Searching crystals that contain magnesium for a given band gap

The question is which of 14 crystals that contain magnesium has a band gap of 3.59 eV, within 0.10 eV. The band gap is calculated with PBE+U in Quantum ESPRESSO, for one candidate at a time. These calculations start from structures relaxed with PBE. The table below lists the mean atomic mass of each candidate. These values are already known.

```
candidate   structure  mean atomic mass (u)
Mg2ZnCdO4         R3m                 36.30
MgSiO3            R32                 20.08
MgZnCd2Te4         Cm                103.11
MgSc4ZnO8       F-43m                 28.39
MgZnAl4O8       F-43m                 23.26
MgHf2ZnO6          R3                 54.27
Mg2ZnGeO4         R3m                 31.33
MgZn3O4         Pm-3m                 35.56
Mg2SiO4        I4/mmm                 20.10
MgO         rock salt                 20.15
MgZnSi2O6          R3                 24.18
MgZnIn4O8       F-43m                 48.35
K2MgZrO4        F-43m                 32.22
MgZn3HgTe5        R3m                105.90
```

The choice is guided by earlier results. For crystals that contain magnesium, those with a higher mean atomic mass mostly show a smaller band gap. The first candidate is MgZnAl4O8. Its band gap comes out as 4.46 eV. Since this is too high, Mg2ZnCdO4 is chosen next. Its mean atomic mass, 36.30 u, is higher. It gives 1.54 eV. On a straight line through the last two points, the target lies at a mean atomic mass of about 27.15 u. MgSc4ZnO8, with 28.39 u, is nearest among those left. Its result is 3.60 eV. The value is close enough to 3.59 eV. This crystal is therefore the answer.